# Finding the right biaxial strain in the (0001) plane for a chosen density in Si6GeSn (R3m)

For Si6GeSn (R3m), the aim is a density of 3.165 g/cm³, within 0.007 g/cm³. The question is what biaxial strain in the (0001) plane gets there, and GFN1-xTB calculations in tblite answer it. Here the choice is restricted: a run can be set up at 0, +1.2, +2.4 and +3.6 %, but nowhere else.

Starting at 0 %, the calculation gives 3.216 g/cm³. The result so far is too high, and physics points the way: stretching a crystal usually lowers its density. Moving accordingly to +1.2 % gives 3.168 g/cm³. Close enough: the search is complete.